The task here is to find, among 12 crystals of space group I-4, a crystal whose effective electron mass is 5.03 mₑ within 0.10 mₑ. Each candidate is calculated in turn with r2SCAN in VASP 6.6.1. The following table gives the band gap for each candidate. All values come from earlier calculations.

```
candidate   band gap (eV)
ScPS4               1.895
Sc2TaVO8            2.802
Al2CdSe4            2.663
Be2SiGeAs4          0.866
Zn5Te4Se            1.754
AgGeBO4             2.167
Si9C                0.973
AgSnBO4             1.082
K2GaInS4            2.742
ZrHfTi2O8           3.613
AgSiBO4             3.015
HfZnCu2S4           1.546
```

Earlier results for crystals of space group I-4 show that those with a larger band gap mostly have a larger effective electron mass. We use this to guide the choice among the candidates. The first candidate is Be2SiGeAs4. Its effective electron mass is 0.31 mₑ. This is too low, so the next candidate should have a larger band gap. We take AgSiBO4, with a band gap of 3.015 eV, and obtain 0.50 mₑ. The result lies below the target, and we therefore turn to a crystal with a larger band gap: ZrHfTi2O8, whose band gap is 3.613 eV. It gives 5.07 mₑ. This value lies within the tolerance of the target, so this crystal is the one we were looking for.